Screening crystals that contain bromine for a given band gap

We have 10 crystals that contain bromine and want one with a band gap of 1.08 eV, give or take 0.10 eV. The band gap is calculated with LDA, using PySCF 2.15.1, for one crystal at a time. The crystal structures were relaxed beforehand with a different method, r2SCAN.

To guide the search we use the mean atomic mass, already known for each candidate and listed below.

```
candidate             structure  mean atomic mass (u)
Cs2CdPbBr3Cl3              Pmmm                 93.15
Cs2CdPbBrCl5               Pmmm                 84.26
CsBr                  CsCl type                106.41
RbBr                  rock salt                 82.69
Cs2CdPbBr6               P4/mmm                106.49
LiBr                zinc blende                 43.42
CdBiS2Br                   C2/m                 93.08
CsCaBr3        cubic perovskite                 82.54
Cs4Sn3PbBr12              Im-3m                102.69
La2Br3Cl3                   P-6                 77.99
```

Earlier results for crystals that contain bromine suggest a trend: a higher mean atomic mass usually comes with a smaller band gap. The choice of candidates follows this trend. For Cs2CdPbBr6, our first candidate, the calculation gives 0.63 eV. The result is below the target, so the next candidate should have a lower mean atomic mass. We take Cs4Sn3PbBr12, whose mean atomic mass is 102.69 u, and get 0.62 eV. Here the rule of thumb fails: Cs4Sn3PbBr12 takes us further from the target. The mean atomic mass alone does not decide the result, but we continue. We fell short, so next comes Cs2CdPbBr3Cl3, whose mean atomic mass of 93.15 u is lower. Its result is 0.93 eV. A straight line through the last two results puts the target at a mean atomic mass of about 88.53 u. Of the candidates left, Cs2CdPbBrCl5 comes nearest, with 84.26 u, and it gives 1.06 eV. At 1.06 eV, Cs2CdPbBrCl5 meets the target of 1.08 eV, and the search ends after four runs.